For TiTa2Co8Ir (Cm), find the biaxial strain in the (001) plane that gives an in-plane stress of 5.40 GPa, within 1.00 GPa. Method PBE, program VASP. The settings are limited to -2, -1, +1 and +2 %.

Beginning at -2 %: -12.07 GPa. Value too low. Because more stretching needs more tensile stress, the search moves to +1 %. Result: 5.06 GPa. The target of 5.40 GPa is met within tolerance, so the search stops here.